Searching among crystals of space group Immm for a target formation energy

The task is to find, among 10 crystals of space group Immm, a crystal whose formation energy is -0.72 eV/atom to within 0.08 eV/atom. Candidates are computed one by one with PBE in VASP.

For reference, the table below lists the mean nearest-neighbour distance of every candidate, taken from earlier calculations.

```
candidate   mean nearest-neighbour distance (Å)
Ge7Se5S2                                  2.769
ZrTa4C5                                   2.242
Mg3Zn2O5                                  2.124
Co2MoB4                                   1.936
YSc2Al2N5                                 2.147
In6Ni4CuAu                                2.645
Hg5SeS4                                   2.760
TiTa2C3                                   2.204
TaNbV2O8                                  2.000
HgPb2Te3                                  3.178
```

Earlier results for crystals of space group Immm show that those with a larger mean nearest-neighbour distance mostly have a higher formation energy. This guides the choice of the next candidate.

We calculate HgPb2Te3 first and obtain -0.25 eV/atom. The value exceeds the target, so we turn to a crystal with a smaller mean nearest-neighbour distance. For Ge7Se5S2, at 2.769 Å, the result is -0.20 eV/atom. This is a step in the wrong direction: Ge7Se5S2 departs from the target despite the rule of thumb. So the mean nearest-neighbour distance does not decide everything, and we carry on. To bring the value down, we pick In6Ni4CuAu, whose mean nearest-neighbour distance of 2.645 Å is smaller. This yields -0.16 eV/atom. The result for In6Ni4CuAu moved away from the target, against the rule of thumb, so the mean nearest-neighbour distance is evidently not all that counts. We continue the search. To bring the value down, we pick ZrTa4C5, whose mean nearest-neighbour distance of 2.242 Å is smaller. This yields -0.71 eV/atom. This is the crystal we were looking for, and the search ends here.